We looked for the strain along [0001] under uniaxial stress at which the transverse strain of GaInCu2O4 (P-3m1) comes to 0.700 %, give or take 0.070 %. All runs were done with MACE-MPA-0 in MACE. Runs exist for -2, -1, +1 and +2 % and for no other settings.

A first calculation at +2 % comes out at -0.644 %. The value so far is too low. Since a crystal that is stretched in one direction usually shrinks across it, the next setting to try is +1 %, which gives -0.330 %.

A straight line through the last two runs reaches the target at about -2.3 %. The nearest available setting is -2 %, which gives 0.696 %. That result is within the tolerance, which ends the search.

To keep track, the runs above are listed again in the table, in the same order in which they were made.

| strain (%) | transverse strain (%) |
|---|---|
| 2 | -0.644 |
| 1 | -0.330 |
| -2 | 0.696 |